This search looks among 11 crystals of three elements for a basal-plane Drude plasma energy of 7.40 eV, within 0.20 eV, calculating one candidate at a time with PBEsol in the unnamed plane-wave code.

For the candidates, earlier calculations provide the Fermi velocity listed here.

| candidate | structure | mean Fermi velocity (×10⁵ m/s) |
|---|---|---|
| Ta2AgRu | I4/mmm | 5.0 |
| ZrMoSi2 | R-3m | 3.5 |
| InPd2Sb | P-6m2 | 7.3 |
| Cu2AgAu | I4/mmm | 10.9 |
| RuMoGe | P-6m2 | 5.2 |
| ZrHfC2 | R-3m | 5.8 |
| Ti2AlCu | P4mm | 2.4 |
| ZrVSi2 | P4/mmm | 2.9 |
| ZrNbSi2 | R-3m | 3.8 |
| Al2RhIr | P4/mmm | 4.6 |
| HfNbSi2 | P4/mmm | 4.0 |

Earlier results for crystals of three elements show that those with a higher Fermi velocity mostly have a higher basal-plane Drude plasma energy, and this guides the choice.

First, HfNbSi2 is calculated, giving 4.25 eV.

Since the result is too low, InPd2Sb is chosen for its higher Fermi velocity (7.3 ×10⁵ m/s). It gives 7.30 eV.

The search is complete, since this crystal's result is within the tolerance.